**Which value of the biaxial strain in the (001) plane brings NbVO4 (Cmmm) to the wanted density**

The question was what biaxial strain in the (001) plane brings the density of NbVO4 (Cmmm) to 5.265 g/cm³, give or take 0.006 g/cm³. I searched for the answer with PBEsol in Quantum ESPRESSO. I can't choose the setting freely. The runs can be done at 0, +0.75, +1.5 and +2.25 % and at no other values.

My first run, at +2.25 %, gave 5.252 g/cm³. The last result was too low, and since stretching a crystal usually lowers its density, +1.5 % was the sensible next setting. That run gave 5.284 g/cm³. I ended without a setting that works. +1.5 % and +2.25 % are adjacent settings whose results bracket 5.265 g/cm³, yet both miss the tolerance. +2.25 % comes closest at 5.252 g/cm³, and interpolating linearly puts the target near +1.95 %.